Among 11 sheets that contain tantalum, which one has a work function of 5.513 eV to within 0.040 eV? I find out by calculating candidates one by one with PBE+D3(BJ), in VASP.

For each candidate, the table gives its mean nearest-neighbour distance from earlier calculations.

```
candidate          form  mean nearest-neighbour distance (Å)
TaSbSe4    single layer                                2.628
TiTaTe2S2  single layer                                2.551
TaNbPdSe6      2 layers                                2.532
TaMoSe2S2  single layer                                2.469
TaWS4      single layer                                2.427
TaVSnS6    single layer                                2.439
TaWSe2S2   single layer                                2.478
TaMoS4     single layer                                2.426
Hf3TaSe8   single layer                                2.639
Ta2WS6     single layer                                2.433
Ta2PdS6    single layer                                2.405
```

In earlier results for sheets that contain tantalum, crystals with a larger mean nearest-neighbour distance mostly had a smaller work function. I rely on this when picking the next candidate.

The first candidate is TaWS4, and its work function comes out as 5.771 eV. Since the result lies above the target, I choose a candidate with a larger mean nearest-neighbour distance. It is TaMoSe2S2 (2.469 Å), and the result is 5.634 eV. From the last two results, a straight line points to a mean nearest-neighbour distance of about 2.506 Å. I take TaNbPdSe6, whose mean nearest-neighbour distance of 2.532 Å is the closest remaining, and get 5.158 eV. The linear estimate through the last two points is a mean nearest-neighbour distance of 2.485 Å. The nearest candidate still open is TaWSe2S2, with 2.478 Å. The result is 5.532 eV. This crystal fits 5.513 eV, and it ends the search after four runs.